The maximum zone-centre phonon frequency without LO shift of HfSiO4 (I4_1/amd) as a function of biaxial strain in the (001) plane, with a search for a target value

Here I determine, with PBEsol calculations in the unnamed code, the biaxial strain in the (001) plane at which HfSiO4 (I4_1/amd) has a maximum zone-centre phonon frequency without LO shift of 1054.46 cm⁻¹ within 4.00 cm⁻¹. I could only run the calculations at -3, -1.5, 0, +1.5 and +3 %.

The run at 0 % comes first and gives 1006.87 cm⁻¹. The result lies below the target, but the direction is not yet clear from one run, so I try -3 %. That gives 1054.78 cm⁻¹. It meets the target of 1054.46 cm⁻¹ within the tolerance, so I made no further runs.